This search covers 9 crystals of space group C2 and targets a formation energy of -0.2476 eV/atom within 0.0300 eV/atom. The formation energy is calculated for each candidate in turn, with r2SCAN in the unnamed code.

The mean atomic mass is already known for each candidate and is listed below.

```
candidate,mean atomic mass (u)
ZrNiSi2Ge2,58.6
AlGaCu2Te2Se2,79.6
Ca3Mg3N4,24.9
Au4N3Cl3,93.6
Ge2CO6,28.1
Ga2Cu2Te3S,85.2
Ga3InB2P6,44.3
HfTiSi3Ge,63.9
CaMg5N4,21.8
```

Among crystals of space group C2, a higher mean atomic mass has mostly gone with a higher formation energy in earlier results. We use this to pick candidates. The first candidate is Ge2CO6, with a formation energy of -1.4876 eV/atom. The value is too low, and Ga2Cu2Te3S, having a higher mean atomic mass of 85.2 u, is therefore examined. It gives -0.4119 eV/atom. The result is below the target. Next is Au4N3Cl3, with a higher mean atomic mass of 93.6 u, giving 0.7580 eV/atom. We stop the search after three runs. Our results indicate a mean atomic mass in the range from 85.2 u to 93.6 u for the wanted crystal, aiming at -0.2476 eV/atom. None of the candidates not yet tried falls within this window. Ga2Cu2Te3S's result, -0.4119 eV/atom, came closest.